The goal is a band gap of 2.99 eV for GaBN2 (P3m1), within 0.02 eV, by adjusting the biaxial strain in the (0001) plane. The runs below were done with PBEsol in VASP. Only the following settings can be run: -0.8, 0, +0.8 and +1.6 %.

A first run at 0 % comes out at 2.94 eV. Too low so far. To see which way the value moves, a second run at -0.8 % is needed, and it gives 2.83 eV. The direction was wrong. Going the other way, to +0.8 %, the result is 3.02 eV. No setting hits the target. The target of 2.99 eV lies between the results for 0 % and +0.8 %, which are neighbouring settings, but neither result is within tolerance. The closest is +0.8 %, with 3.02 eV. A straight line between the two results reaches the target at about +0.50 %.